## Searching among crystals with the zinc-blende structure for a target band gap

I searched 11 crystals with the zinc-blende structure for one with a band gap of 3.7 eV, allowing 0.1 eV either way. The band gap of each candidate came from a separate MS2 calculation in VASP 6.6.1. Previous calculations provide the volume per atom of all candidates, as follows:

```
candidate  volume per atom (Å³)
InP                      25.729
ScN                      14.667
AlN                      10.387
HfN                      14.414
BiSb                     43.137
SiPb                     30.181
InAs                     28.371
SiSn                     27.005
AlSb                     29.431
ZrC                      16.334
GeSn                     28.631
```

For crystals with the zinc-blende structure, earlier results suggest a trend: the volume per atom and the band gap tend to move in opposite directions, so those with a larger volume per atom mostly have a smaller band gap. This guides which one to pick.

For the first run I took SiSn, and the result is 0.9 eV.

Since the value falls short, the next candidate is AlN, whose volume per atom of 10.387 Å³ is smaller. The result is 3.7 eV.

This crystal is the answer, since its result is within the tolerance of the target.